The maximum zone-centre phonon frequency without LO shift of crystals of space group R-3m and the search for a set value

We have 11 crystals of space group R-3m. We want one whose maximum zone-centre phonon frequency without LO shift is 159.1 cm⁻¹, give or take 20.0 cm⁻¹. The maximum zone-centre phonon frequency without LO shift comes from LDA calculations in SIESTA, one crystal after another. Each candidate's mean nearest-neighbour distance has been calculated before. The values are listed below.

```
candidate  mean nearest-neighbour distance (Å)
HfWC2                                   2.1984
Bi2Se3                                  2.9079
YGaN2                                   2.2362
SrPbSe2                                 3.0589
KScO2                                   2.2517
MgAl2Se4                                2.3920
CsCd4P3                                 2.6731
TlBiSe2                                 3.0096
CaZrN2                                  2.2874
LiAgCl2                                 2.5695
BaZrN2                                  2.3877
```

For crystals of space group R-3m, a larger mean nearest-neighbour distance mostly means a lower maximum zone-centre phonon frequency without LO shift. We use this to choose the next candidate.

We calculate CaZrN2 first. It gives 618.7 cm⁻¹. Too high. We move to a larger mean nearest-neighbour distance and pick TlBiSe2, whose mean nearest-neighbour distance is 3.0096 Å. This gives 147.7 cm⁻¹. So this is the crystal we were looking for.